Screening crystals of space group P-62m that contain nitrogen for a given minimum direct gap

The aim is to find which of 9 crystals of space group P-62m that contain nitrogen has a minimum direct gap of 1.1 eV, to within 0.1 eV. The minimum direct gap is calculated for one candidate at a time with rev-vdW-DF2 in VASP.

The formation energy of each candidate is known from earlier calculations and is listed below.

| candidate | formation energy (eV/atom) |
|---|---|
| GaBN2 | -0.612 |
| GaB5N6 | -1.025 |
| InBN2 | -0.144 |
| GaInN2 | 0.158 |
| ScB5N6 | -1.058 |
| B6AsN5 | -0.721 |
| AlB5N6 | -1.168 |
| AlBN2 | -1.027 |
| B6PN5 | -0.885 |

In earlier work on crystals of space group P-62m that contain nitrogen, those with a higher formation energy were mostly found to have a smaller minimum direct gap. Candidates are picked with this in mind. The first candidate is B6AsN5, whose minimum direct gap comes out at 0.8 eV. The value falls short of the target, so the next candidate should have a lower formation energy. B6PN5, at -0.885 eV/atom, gives 1.1 eV. The result is within tolerance of the target, which identifies this as the crystal sought.